I had 9 crystals that contain titanium and wanted one with a formation energy of -3.0792 eV/atom, give or take 0.1000 eV/atom. Using PBEsol in CP2K, I calculated the formation energy for one candidate after another.

Here is the mean atomic mass of each candidate, known in advance:

| candidate | structure | mean atomic mass (u) |
|---|---|---|
| CaTiO3 | cubic perovskite | 27.19 |
| Ti4NiPt3Ge4 | P-43m | 93.83 |
| TiAl5Ir | P4/mmm | 53.57 |
| Zr2Hf2TiAlN6 | C2 | 58.19 |
| TiSi2GeO8 | Immm | 25.39 |
| TiPd2Sn | Heusler | 94.85 |
| Ti2NiPtSi2Ge2 | Pm | 68.87 |
| KLaTi2O6 | Pmm2 | 36.97 |
| Ti5Nb2NiSi8 | Pm | 44.28 |

Earlier results for crystals that contain titanium show that those with a higher mean atomic mass mostly have a higher formation energy, and I used this to guide my choice. I began with CaTiO3 and got -3.2140 eV/atom. The value is too low, so the next candidate has a higher mean atomic mass: KLaTi2O6, at 36.97 u, giving -3.1432 eV/atom. With this, the search is over: this crystal is the one I was after.